The aim is to find, among 9 crystals of four elements, a crystal whose Debye temperature is 508 K to within 10 K. Candidates are calculated one after another using PET-OMat-S in UPET.

Previous calculations give the following volumes per atom for the candidates.

```
candidate,structure,volume per atom (Å³)
MgCd2HgS4,I-42m,25.527
MgNbVO6,Cm,12.263
Li3InCo2O6,C2/m,9.233
TaIr2RuO8,Cmm2,11.245
SrCdPCl,Pmm2,27.191
Li2TaNbO6,R-3,10.955
NbW3Si7Ge,Cm,14.165
Fe2Ni2PdIr3,Pmm2,13.098
CoNiRuSi6,I4mm,13.786
```

Earlier results for crystals of four elements show that those with a larger volume per atom mostly have a lower Debye temperature. This relation guides the choice of the next candidate.

1. CoNiRuSi6 is calculated first. Its Debye temperature is 414 K.
2. The last value being too low, Li3InCo2O6 follows, with a smaller volume per atom of 9.233 Å³. It returns 509 K.

With this result inside the tolerance, the crystal is identified and the search stops.